## Setting the density of BaCu2O2 (I4_1/amd) by biaxial strain in the (100) plane

At what biaxial strain in the (100) plane does the density of BaCu2O2 (I4_1/amd) come to 5.969 g/cm³, to within 0.010 g/cm³? I looked for it with r2SCAN, run in VASP. The runs are limited to -4.5, -3, -1.5 and 0 %.

I started at −3 %. That gives 6.141 g/cm³.
Right now the value is too high. Since stretching a crystal usually lowers its density, I moved to −1.5 %. The value there is 6.058 g/cm³.
A linear estimate through the last two runs points to about +0.1 %. 0 % is the nearest setting available, and it gives 5.969 g/cm³.
That is within the tolerance, so the search stops here.

The table below lists every run in the order it was done.

| strain (%) | density (g/cm³) |
|---|---|
| −3 | 6.141 |
| −1.5 | 6.058 |
| 0 | 5.969 |